The question addressed here is at which biaxial strain in the (0001) plane the minimum direct gap of ZnTe (wurtzite) reaches 1.040 eV, within 0.007 eV. It is answered by LDA calculations in PySCF. The calculations were performed on structures relaxed beforehand with r2SCAN. The available runs are restricted to -1.2, 0, +1.2 and +2.4 %, and no intermediate settings can be computed.

At 0 %, the first calculation yields 1.024 eV. The value falls short of the target. Since one run does not indicate the direction of change, a second calculation is made at +1.2 %. It gives 0.981 eV. As the previous step increased the distance from the target, the next run is made at -1.2 %, on the opposite side, with the result 1.042 eV. The target is reached at -1.2 %, where the value is 1.042 eV. In total, three runs were required. Interpolation between the runs places the setting for exactly 1.040 eV at about -1.07 %.

The runs described above are listed below in the order in which they were performed.

| strain (%) | minimum direct gap (eV) |
|---|---|
| 0 | 1.024 |
| 1.2 | 0.981 |
| -1.2 | 1.042 |